Finding the biaxial strain in the (111) plane at which Li2O (antifluorite) reaches a target volume per atom

Calculations with PBEsol in VASP 6.6.1 are used to find the biaxial strain in the (111) plane that brings the volume per atom of Li2O (antifluorite) to 8.33 Å³, within 0.02 Å³. Calculations can be done at -1.2, 0, +1.2 and +2.4 % and at no other setting.

The first value, obtained at 0 %, is 8.04 Å³. It is known that stretching a crystal usually gives it more volume. With the current value too low, the search continues at +1.2 %, which yields 8.18 Å³.

The last two runs, joined by a straight line, point to about +2.5 %. At +2.4 %, the nearest setting available, the result is 8.32 Å³. The result lies close enough to 8.33 Å³, so the search stops after three runs.

Every run described above is included in the table below, which keeps the order in which the runs were made.

```json
[
  {"strain (%)": 0, "volume per atom (Å³)": 8.04},
  {"strain (%)": 1.2, "volume per atom (Å³)": 8.18},
  {"strain (%)": 2.4, "volume per atom (Å³)": 8.32}
]
```